Problem: find one of 10 crystals that contain germanium with a minimum direct gap of 1.572 eV, allowing 0.050 eV. Calculations use rev-vdW-DF2 in VASP, one candidate at a time.

From earlier calculations, the candidates have the following volume per atom:

| candidate | structure | volume per atom (Å³) |
|---|---|---|
| Sc2Ge2O5 | P-3m1 | 13.09 |
| GeSnTeS | R3m | 26.32 |
| Ge2As2Te4S | R3m | 26.72 |
| GeSn3O4 | P4mm | 16.99 |
| Ge2O3 | Cmcm | 11.73 |
| GeSnSeS | Pmn2_1 | 23.97 |
| Zn2GeS3 | P3m1 | 22.21 |
| GeSnTe2 | P2_1/m | 30.11 |
| ScGe2BiS5 | P3m1 | 21.88 |
| GeSnSe2S2 | Pm | 22.98 |

For crystals that contain germanium, earlier results indicate that the minimum direct gap is mostly smaller where the volume per atom is larger. The choice of candidates follows this trend.

We begin with GeSnTeS and obtain 0.358 eV. The result falls short of the target. We therefore choose GeSn3O4, whose volume per atom is smaller (16.99 Å³), and obtain 1.591 eV. The search therefore ends with this crystal.